The aim is to identify which of 9 crystals of space group Cmc2_1 has a band gap of 2.144 eV, within 0.100 eV. The band gap is calculated for one candidate at a time, using LDA in GPAW. Prior to these calculations, all structures were relaxed with r2SCAN.

For all candidates, the mean atomic mass is available in advance. The values are as follows.

```
candidate  mean atomic mass (u)
Zn2CdSe3                  80.01
Al4CO4                    20.44
Zn2CdTe3                 104.33
RbKS3                     44.15
MoP2                      52.63
ScTaO4                    48.32
MoSbP                     82.89
Zn2CdS3                   56.56
Ag2GeS3                   64.09
```

Earlier results for crystals of space group Cmc2_1 show that those with a higher mean atomic mass mostly have a smaller band gap. This relation is used to guide the choice of candidates.

1. For MoSbP, the first crystal considered, the calculation gives 0.000 eV.
2. This is too low, so a crystal with a lower mean atomic mass is chosen next: RbKS3, with a mean atomic mass of 44.15 u. It gives 1.173 eV.
3. Being below the target, this result points to a crystal with a lower mean atomic mass. Al4CO4, whose mean atomic mass is 20.44 u, gives 3.857 eV.

After three runs, the workflow stops with no result in the required range. The selection rule, applied to the values computed so far, indicates a mean atomic mass between 20.44 u and 44.15 u for the wanted crystal. None of the candidates not yet computed lies in this range. The value closest to it is 1.173 eV, obtained for RbKS3.